# Which of the films with (11-20) faces that contain arsenic has the wanted band gap

Among 10 films with (11-20) faces that contain arsenic, one with a band gap of 0.7 eV, within 0.1 eV, is wanted. Calculations with r2SCAN in VASP treat one candidate at a time. Earlier calculations give the mean nearest-neighbour distance of every candidate. These values are collected in the following table.

```
candidate            crystal structure    film  mean nearest-neighbour distance (Å)
Ga2AsN(11-20)                      R3m   3.6 Å                               1.9919
AlIn2SbAs2(11-20)                 P3m1   4.3 Å                               2.5447
In2SbAs(11-20)                    P3m1   6.7 Å                               2.6808
BaAgAs(11-20)                 P6_3/mmc   9.1 Å                               2.8002
CaBe2As2(11-20)                  P-3m1   7.7 Å                               2.3683
Ga2In3Sb2As3(11-20)                R3m   6.5 Å                               2.5862
GaIn2Sb2As(11-20)                 P3m1   6.6 Å                               2.6498
AlGa4As5(11-20)                    R3m   6.0 Å                               2.4387
SrAl2GaAs(11-20)                  P3m1   6.4 Å                               2.6573
CsAsF6(11-20)                      R-3  11.1 Å                               1.9144
```

Among films with (11-20) faces that contain arsenic, a larger mean nearest-neighbour distance has in earlier results mostly gone together with a smaller band gap. The search draws on this tendency.

A first calculation for In2SbAs(11-20) gives a band gap of 1.0 eV. The result exceeds the target. We therefore turn to BaAgAs(11-20), whose mean nearest-neighbour distance of 2.8002 Å is larger. Its value is 0.7 eV. This meets the target of 0.7 eV within the tolerance. The crystal sought has been found after two runs.